Selecting by density among crystals that contain lithium

In this section I look among 10 crystals that contain lithium for one whose density is 4.935 g/cm³, to within 0.100 g/cm³. Each candidate was calculated in turn with r2SCAN+D3(BJ), using GPAW. The candidates and their known mean atomic masses are as follows.

```
candidate,mean atomic mass (u)
LiBeAs (P6_3/mmc),30.29
Li6IBrCl4 (Cmmm),32.52
LiAuI4 (P2_1/c),118.58
LiBiSCl2 (Cmcm),63.78
LiCl (zinc blende),21.20
Li2O (antifluorite),9.96
Rb2LiInCl6 (Fm-3m),50.54
LiBe2BO3F2 (R32),13.53
LiPSe2 (Cc),48.96
Li4AlGa3C4 (P-43m),26.00
```

Among crystals that contain lithium, a higher mean atomic mass has mostly gone together with a higher density in earlier results, and I let this guide my choice.

A first calculation, for Li6IBrCl4, gives 2.855 g/cm³. The result is below the target. Moving to a higher mean atomic mass, I took LiBiSCl2, at 63.78 u, which gives 4.886 g/cm³. The search is over: this is the crystal that meets the target of 4.935 g/cm³.